The question is which of these 11 crystals of space group I-4 has a band gap of 0.7 eV, within 0.1 eV. The band gap is calculated with AM05 in SIESTA 5.4.2, one candidate at a time. The table lists the formation energy for each candidate, as obtained in earlier calculations.

\begin{tabular}{lr}
\hline
candidate & formation energy (eV/atom) \\
\hline
AlGaAg2S4 & -0.636 \\
NaAl2AgTe4 & -0.429 \\
Ga2CdO4 & -1.568 \\
In2CdTe4 & -0.328 \\
Al2CuAgTe4 & -0.226 \\
LaLuNb2O8 & -3.247 \\
LiAl2AgTe4 & -0.458 \\
Si4Ge5Sn & 0.033 \\
In2CuAgS4 & -0.426 \\
LaScNb2O8 & -3.189 \\
Ge5SnPb4 & 0.213 \\
\hline
\end{tabular}

For crystals of space group I-4, earlier results link a higher formation energy to a smaller band gap in most cases. This is used to pick the next candidate.

The search begins with LaLuNb2O8, which gives 3.8 eV. To bring the value down, the next candidate has a higher formation energy: Si4Ge5Sn (0.033 eV/atom). The result is 0.7 eV. With this result inside the tolerance, the search is complete after two runs.